### A crystal with the target volume per atom among crystals that contain chlorine

To find which of 13 crystals that contain chlorine has a volume per atom of 30.9 Å³ within 0.6 Å³, I calculated the candidates one by one with PBEsol in the unnamed code. Each candidate's mean atomic mass is known in advance, as shown in the table below.

| candidate | mean atomic mass (u) |
|---|---|
| InCl2 (Pnna) | 62 |
| Cs2Ag4IBrCl4 (Pm) | 87 |
| Ca4Cl5F3 (Pm) | 33 |
| ZrCrN2Cl (F222) | 41 |
| YClO (P4/nmm) | 47 |
| Cd2PCl (R3m) | 73 |
| Li4Cl3F (Pm-3m) | 19 |
| Na3ClF2 (Immm) | 24 |
| Cs2WCl6 (Fm-3m) | 74 |
| NiCl (rock salt) | 47 |
| RbFeCl4 (P4/mmm) | 47 |
| Cs2HgGeCl6 (Amm2) | 75 |
| CaTiAsCl (Pmm2) | 50 |

In earlier results for crystals that contain chlorine, the ones whose mean atomic mass is higher mostly have a volume per atom that is larger. This trend, which I apply only within crystals that contain chlorine, guided the choice.

The volume per atom of RbFeCl4, the first candidate, is 28.4 Å³. To raise the result, I turned to CaTiAsCl, which has a higher mean atomic mass of 50 u. Its result is 22.7 Å³. The result for CaTiAsCl moved away from the target, contrary to the rule of thumb, so the mean atomic mass is clearly not the only factor. I continued the search from here. To raise the result, I turned to Cs2HgGeCl6, which has a higher mean atomic mass of 75 u. Its result is 29.3 Å³. Drawing a straight line through the two most recent results gives a mean atomic mass of roughly 81 u. I therefore calculated Cs2Ag4IBrCl4 (87 u), the nearest candidate left, and obtained 31.0 Å³. With this result, the crystal meets the target value 30.9 Å³, and no further candidates were needed.